The task is to find the share of Te replaced by Se at which CaY2Te4 (P2/m) has a volume per atom of 33.12 Å³, within 0.30 Å³. Calculations with PBEsol in VASP provide the answer. For this task, you pick your runs from 0, 25, 50, 75 and 100 % and from nothing else.

The first run, at 75 %, gives 28.98 Å³.

Too low, and with only one point you cannot tell the direction. The next run, at 25 %, gives 31.38 Å³.

The last step went the right way but not far enough, so the next run goes further, to 0 %. It gives 33.27 Å³.

This lies within the tolerance, so the search stops.